We sought to identify which of 9 crystals that contain nitrogen has a static permittivity of 8.63, to within 0.60, by calculating the static permittivity of one candidate at a time with PBE in VASP. Earlier calculations provide the minimum direct gap of each candidate. These are collected in the following table.

\begin{tabular}{lrr}
\hline
candidate & structure & minimum direct gap (eV) \\
\hline
AlN & wurtzite & 4.0 \\
Li4HN & I4\_1/a & 2.4 \\
ZrSi5N8 & I-4 & 3.3 \\
HfGeN2O & Cc & 3.3 \\
Ga3AlN4 & Pm & 2.2 \\
ScNbN2O & Cmmm & 1.5 \\
Hf2SN2 & P-3m1 & 2.0 \\
AlAuC2N4 & C2/m & 2.7 \\
Al5InN6 & R3 & 2.8 \\
\hline
\end{tabular}

The selection relied on a trend seen in earlier results for crystals that contain nitrogen, in which a larger minimum direct gap usually accompanies a lower static permittivity.

The search started with Ga3AlN4, yielding 10.27. The result lies above the target. The next candidate, Li4HN, has a larger minimum direct gap (2.4 eV) and gave 11.70. Li4HN did not follow the expected trend and moved the result away from the target. Since the minimum direct gap evidently does not account for everything, further candidates were calculated. Since the value was too high, AlAuC2N4 was calculated next, its minimum direct gap of 2.7 eV being larger. The result was 8.41. As the value lies within the tolerance, this is the crystal sought, found after three runs.